A crystal with the wanted minimum direct gap among crystals of space group P31m

I search 12 crystals of space group P31m for a minimum direct gap of 1.57 eV, within 0.09 eV. Each candidate gets its own PBE calculation in VASP.

Earlier calculations give the mean nearest-neighbour distance for each candidate, listed below.

```
candidate       mean nearest-neighbour distance (Å)
Rb3As5O9                                      1.965
Ga6AsN5                                       2.016
Al3Ga2InSb6                                   2.705
Sc5AlN6                                       2.062
Mg5ZnO6                                       1.988
Al5InP6                                       2.395
Al5GaP6                                       2.381
ZrSi5C6                                       1.906
B6As5N                                        1.866
Al5GaSb6                                      2.693
MgZn5O6                                       1.996
ZnBe5Cd3Hg3S12                                2.284
```

I let earlier results for crystals of space group P31m guide the choice. In those, the minimum direct gap is mostly smaller where the mean nearest-neighbour distance is larger. I start with Ga6AsN5, which gives 0.82 eV. The value is too low. Next is ZrSi5C6, with a smaller mean nearest-neighbour distance of 1.906 Å, and it gives 1.40 eV. Going by a straight line through the last two results, the target lies near a mean nearest-neighbour distance of 1.874 Å. The closest remaining candidate is B6As5N, at 1.866 Å, which gives 1.57 eV. It falls within the tolerance, so this crystal is the one, found after three runs.